The question was what pressure brings the lattice parameter c of TaRuS4 (P2_1/c) to 5.8847 Å, give or take 0.0090 Å. I searched for the answer with PBE in CP2K 2026.2. Runs are possible only at 0, 5, 10 and 15 GPa.

The first calculation was at 5 GPa. It came out at 5.8112 Å. The last result was too low, and since pressure usually shortens the lattice parameters, 0 GPa was the sensible next setting. That run gave 5.8831 Å. Close enough to the target, so I stopped here.